My aim was to find a crystal among 9 crystals with the rock-salt structure with a band gap of 3.124 eV, allowing a deviation of 0.200 eV. Each candidate was calculated separately with G0W0@PBE in VASP 6.6.1. All structures were taken from an earlier relaxation with r2SCAN. The candidates and their known mean atomic mass are given in the following table.

| candidate | mean atomic mass (u) |
|---|---|
| BaSe | 108 |
| AlN | 20 |
| AgBr | 94 |
| CaO | 28 |
| NaCl | 29 |
| KI | 83 |
| LiI | 67 |
| BaTe | 132 |
| PbSe | 143 |

I chose the next candidate based on earlier results for crystals with the rock-salt structure, where a higher mean atomic mass usually comes with a smaller band gap.

I began the search with BaTe and obtained 2.711 eV. To bring the result up, I went to BaSe, which has a lower mean atomic mass (108 u). Its result was 3.191 eV. That meets the target of 3.124 eV within the tolerance, so this is the crystal I wanted, found after two runs.